## Finding the strain along [100] under uniaxial stress that gives Nb2CN (C2/m) a chosen volume per atom

The question here is at which strain along [100] under uniaxial stress the volume per atom of Nb2CN (C2/m) reaches 11.25 Å³, to within 0.02 Å³. We answer it with PET-MAD-S 1.6 calculations in UPET. We can run calculations at 0, +1.5, +3 and +4.5 % and at no other settings.

The search begins with a run at +4.5 %, giving 11.45 Å³. The current value is too high. It is known that stretching a crystal usually gives it more volume, so +1.5 % is the sensible next step. The run at +1.5 % gives 11.29 Å³. That was a move in the right direction, though not far enough, so we go on to 0 %, which gives 11.20 Å³. No setting meets the tolerance. The target of 11.25 Å³ lies between the results for 0 % and +1.5 %, which are neighbours among the available settings, but neither is close enough. The nearer of the two is +1.5 %, at 11.29 Å³. A straight line between the two results reaches the target at about +0.8 %.